# The biaxial strain in the (001) plane required for a target volume per atom of HfSiO4 (I-4m2)

The task is to find the biaxial strain in the (001) plane at which HfSiO4 (I-4m2) has a volume per atom of 11.690 Å³, within 0.020 Å³, using SevenNet-l3i5 in SevenNet. Calculations are available only at the following settings: -1.5, -0.75, 0, +0.75 and +1.5 %.

A first run is made at 0 %. It gives 11.529 Å³. Because stretching a crystal usually gives it more volume and the value so far is too low, +0.75 % is the setting to try next. It gives 11.613 Å³. A straight line through the two latest runs gives about +1.44 %. Rounded to the nearest setting, +1.5 %, the run yields 11.700 Å³. With this value inside the tolerance, the search is complete after three runs.